### Search for a given density of states near the Fermi level among crystals that contain vanadium

Which of 11 crystals that contain vanadium has a density of states near the Fermi level of 0.736 states/eV per atom, within a tolerance of 0.040 states/eV per atom? To answer this, the density of states near the Fermi level is computed for each candidate in turn with PBE+rVV10L in VASP. Earlier calculations provide the volume per atom of each candidate, as listed in the following table.

| candidate | volume per atom (Å³) |
|---|---|
| ZrV2 (cubic Laves) | 16.394 |
| VWN2 (Pmm2) | 9.483 |
| VWSi (half-Heusler) | 17.041 |
| NbVC2 (P4/mmm) | 10.322 |
| VC (WC type) | 9.289 |
| Nb2VCN2 (I4/mmm) | 10.379 |
| V3Mn (Cmmm) | 12.532 |
| TaVN2 (Pmm2) | 9.817 |
| TaVMoP3 (P-6) | 14.509 |
| V3Si (Pm-3n) | 12.900 |
| V3Ge4Sn (P-43m) | 24.460 |

Earlier results for crystals that contain vanadium show that those with a larger volume per atom mostly have a higher density of states near the Fermi level, and this tendency guides the choice of candidates.

For NbVC2, the first candidate, the density of states near the Fermi level is found to be 0.533 states/eV per atom.

The value lies below the target. The next candidate is therefore V3Mn, with a larger volume per atom of 12.532 Å³, and its calculation yields 0.967 states/eV per atom.

A linear estimate from the last two results puts the target near a volume per atom of 11.356 Å³. Of the candidates still available, Nb2VCN2, at 10.379 Å³, is closest, and its calculation yields 0.572 states/eV per atom.

Taken together with the guiding rule, the results place the volume per atom of the desired crystal between 10.379 Å³ and 12.532 Å³, in keeping with the target of 0.736 states/eV per atom. No candidate yet to be examined has a volume per atom in this range, and the search therefore concluded without a result. Of the crystals computed, Nb2VCN2 came closest, with 0.572 states/eV per atom.